Our target is an in-plane stress of 2.128 GPa for GaAlP2 (Pmn2_1), within 0.400 GPa, and the setting to vary is the biaxial strain in the (001) plane. Each run is a PBE calculation in CP2K. The calculations can only be run at a fixed set of settings, however: -3, -1.5, +1.5 and +3 %.

Starting at -1.5 %, we obtain -2.064 GPa.

Because more stretching needs more tensile stress, a value that is too low points towards +1.5 %. Running that setting yields 1.887 GPa. The result is within the tolerance, so the search finishes after two runs.